### Matching a wanted Debye temperature within a set of crystals that contain indium

Among 11 crystals that contain indium, one with a Debye temperature of 176.41 K, within 10.00 K, is sought. Calculations with PET-OMat-S in UPET 0.3.1 are run one candidate at a time. Earlier calculations give the mean nearest-neighbour distance of each candidate. The table lists these values.

| candidate | structure | mean nearest-neighbour distance (Å) |
|---|---|---|
| Al4In2As5P | Cm | 2.470 |
| InBi | P4/nmm | 3.170 |
| LaIn3 | Cu3Au type | 3.391 |
| In4Sb2PN | R3m | 2.542 |
| AlGa2In3As6 | P1 | 2.532 |
| AlGa3InSb4As | Cm | 2.637 |
| In2CoNi2 | P3m1 | 2.501 |
| AlIn2N3 | I-4m2 | 2.055 |
| Ga2InN3 | Imm2 | 1.999 |
| In8CoCuPd2 | P422 | 2.775 |
| Ga2InAsP2 | Imm2 | 2.436 |

Earlier results for crystals that contain indium show a trend. Those with a larger mean nearest-neighbour distance mostly have a lower Debye temperature. We use this to guide the choice. We start with AlGa2In3As6, which gives 270.30 K. The result is above the target. The next choice is In8CoCuPd2, with a larger mean nearest-neighbour distance of 2.775 Å. It gives 174.76 K. This crystal is the one we looked for. The search ends here.